Question: which of 12 crystals that contain nickel has a volume per atom of 13.99 Å³, within 0.30 Å³? The volume per atom is calculated for one candidate at a time with PBE+U in VASP.

Already available for all candidates is the mean atomic mass, shown below.

| candidate | structure | mean atomic mass (u) |
|---|---|---|
| FeNi2SbO6 | P2_1/c | 39.10 |
| Sr3MgNi4O8 | Pmmm | 40.62 |
| NiAg2Si2O6 | Fdd2 | 38.78 |
| BaYNiF7 | C2/c | 41.79 |
| Li3Ni4SnO8 | P-1 | 31.39 |
| CsZnNiF6 | Imma | 41.22 |
| RbAlNiF6 | Imma | 31.68 |
| EuNi3C | Imma | 68.01 |
| GdNiAg12 | Fm-3c | 107.88 |
| AlNi2AsO6 | Cmcm | 31.53 |
| Li4MnNi3O8 | R-3m | 24.17 |
| Li3Cr2NiO6 | C2/m | 23.29 |

Among crystals that contain nickel, a higher mean atomic mass has mostly gone with a larger volume per atom in earlier results, and the search uses this as a guide.

First up is FeNi2SbO6, at 10.66 Å³. Next, EuNi3C, picked for its higher mean atomic mass of 68.01 u because the last value was too low. It returns 14.01 Å³. This is the crystal the search was looking for, so it ends here.